Calculations with PBE in the unnamed code, carried out for one candidate at a time, are used to find which of 11 crystals of space group I4/mmm has a density of 1.745 g/cm³ within 0.200 g/cm³. The following table gives the known mean atomic mass of every candidate.

\begin{tabular}{lr}
\hline
candidate & mean atomic mass (u) \\
\hline
Al2H & 18.32 \\
AlCo4 & 52.54 \\
Ti2SnTe3 & 99.54 \\
B2N & 11.88 \\
Bi2Te3 & 160.15 \\
Ni2CuO3 & 38.15 \\
As2Se & 76.27 \\
LaAl2N3 & 39.15 \\
Sn2SeS3 & 68.76 \\
Ta2Bi2O & 159.17 \\
Ga2Cl & 58.30 \\
\hline
\end{tabular}

For crystals of space group I4/mmm, previous results show a higher density in most cases where the mean atomic mass is higher. This relation directs the search.

Calculated first, As2Se has a density of 5.322 g/cm³. A result above the target calls for a crystal with a lower mean atomic mass. The next candidate, Al2H (18.32 u), gives 1.624 g/cm³. This crystal is therefore the one sought, and the search ends.